Which of 9 crystals that contain niobium has a density of states near the Fermi level of 0.08 states/eV per atom, within 0.02 states/eV per atom? To find out, we calculate the density of states near the Fermi level of one candidate after another with vdW-DF-C09 in SIESTA 5.4.2. These calculations start from structures that had previously been relaxed with PBE. The mean atomic mass of each candidate is already known and is listed in the following table.

<table>
<tr><th>candidate</th><th>mean atomic mass (u)</th></tr>
<tr><td>TaNbP2 (P-6m2)</td><td>84</td></tr>
<tr><td>HfNb4C5 (R-3m)</td><td>61</td></tr>
<tr><td>TiNbO4 (Cmmm)</td><td>34</td></tr>
<tr><td>Ti2NbPbO6 (R32)</td><td>49</td></tr>
<tr><td>NbSnPb2O6 (P4/mmm)</td><td>72</td></tr>
<tr><td>Ba2ZrNbO6 (P4/mmm)</td><td>55</td></tr>
<tr><td>TaNbO4 (Cmmm)</td><td>56</td></tr>
<tr><td>NbSnPb2S6 (P4/mmm)</td><td>82</td></tr>
<tr><td>TaNbN2 (P-6m2)</td><td>75</td></tr>
</table>

In earlier results for crystals that contain niobium, crystals with a higher mean atomic mass were mostly found to have a lower density of states near the Fermi level. This is taken into account when selecting the next candidate. The first candidate is HfNb4C5, and its density of states near the Fermi level comes out as 0.26 states/eV per atom. This is too high, so a crystal with a higher mean atomic mass is next: TaNbN2, whose mean atomic mass is 75 u. It gives 0.07 states/eV per atom. This crystal is the one sought, and the search ends with two runs in total.